# The shear strain between [100] and [001] at which Ba2TaAlO6 (P4/mmm) reaches a given mean nearest-neighbour distance

The question here is what shear strain between [100] and [001] brings the mean nearest-neighbour distance of Ba2TaAlO6 (P4/mmm) to 2.137 Å, within 0.001 Å. Runs with SevenNet-0+D3(BJ) in SevenNet are used to find it. Calculations exist at 0, +1.8, +3.6 and +5.4 %. Settings in between were not run.

The first setting tried is +3.6 %, and the result is 2.133 Å. Since the value is too low and the direction is not yet known, a second run is made at 0 %. The result is 2.142 Å.

The last two runs define a straight line that meets the target at about +2.0 %. The nearest setting available is +1.8 %, where the calculation gives 2.137 Å. Since this falls within the tolerance, the search is complete.